### Tuning the in-plane stress of Cs2PtCl6 (Fm-3m) by biaxial strain in the (001) plane

Goal: find the biaxial strain in the (001) plane at which Cs2PtCl6 (Fm-3m) has an in-plane stress of 0.26 GPa, within 0.03 GPa. We use PBEsol calculations in VASP 6.6.1. Values are available at -1.5, -0.75, +0.75 and +1.5 %. Other settings have no entries.

At +0.75 %, the first run gives 0.14 GPa.

Because more stretching needs more tensile stress, a value that is too low calls for a move to +1.5 %. The run with +1.5 % gives 0.28 GPa. This matches the target of 0.26 GPa within the tolerance. The search stops after two runs.